At which biaxial strain in the (0001) plane does the strain normal to the plane of Si3N4 (P31c) reach -0.55 %, within 0.05 %? We answer this with PET-MAD-S 1.6 calculations in UPET. Keep in mind that runs exist for -1, -0.5, +0.5 and +1 % only.

At -0.5 %, the first calculation gives 0.27 %. At this point the result is too high, and a crystal that is stretched in a plane usually gets thinner across it. The search therefore continues with +1 %, which yields -0.53 %. That is close enough to the target of -0.55 %, and we stop after two runs.